Among 8 crystals that contain aluminium, one with a minimum direct gap of 0.6 eV within 0.1 eV is sought. Candidates are calculated one after another using LDA in SIESTA.

From earlier calculations, the candidates have the following values of volume per atom.

| candidate | structure | volume per atom (Å³) |
|---|---|---|
| Al3AsP2 | I-4m2 | 21.03 |
| Sc2AlInN4 | P3m1 | 13.21 |
| Al2B3N5 | C2 | 7.40 |
| Al2PN | Cm | 14.49 |
| AlGa5N6 | P3m1 | 11.02 |
| MgAl2O4 | spinel | 9.30 |
| Al4Se3S3 | P2/m | 19.65 |
| Al2Ga3InN6 | P3m1 | 11.49 |

For crystals that contain aluminium, previous results show a smaller minimum direct gap in most cases where the volume per atom is larger. This relation directs the search. Calculated first, Sc2AlInN4 has a minimum direct gap of 2.0 eV. Since the result is too high, Al4Se3S3 is chosen next for its larger volume per atom (19.65 Å³). Its calculation yields 0.5 eV. This crystal thus meets the target of 0.6 eV within the tolerance and ends the search after two runs.